This search looked for the biaxial strain in the (0001) plane at which MoTeSe (P-6m2) had a volume per atom of 21.765 Å³, within 0.030 Å³. All runs used PBE+D3(BJ) in GPAW. Calculations were possible only at 0, +0.5, +1 and +1.5 %, so the search was restricted to these settings.

The first run, at +1 %, gave 22.046 Å³. The value at that point was too high. Since stretching a crystal usually gives it more volume, the next run used 0 %, which gave 21.704 Å³.

Because the runs at 0 % and +1 % lay on either side of the target, the calculation was repeated at +0.5 %, between them, giving 21.874 Å³. We found no available setting that gave 21.765 Å³ within the tolerance. The target fell between the results of the adjacent settings 0 % and +0.5 %, with 0 % the closer at 21.704 Å³. A linear estimate put the crossing near +0.18 %.